Calculations with LDA, run in GPAW 26.7.0, are used here to find the biaxial strain in the (001) plane that brings the volume per atom of Co2P (antifluorite) to 11.070 Å³ within 0.020 Å³. The search is confined to 0, +0.75, +1.5 and +2.25 %, as these are the only settings at which runs can be made.

Starting at 0 %, the calculation gives 10.852 Å³. It is well established that stretching a crystal usually gives it more volume. Given that the current value is too low, +0.75 % is the natural next choice, and it yields 10.966 Å³. A linear estimate puts the target at about +1.43 %. With +1.5 % as the closest available setting, the calculation returns 11.082 Å³. That meets the target within the tolerance, so no further runs are needed.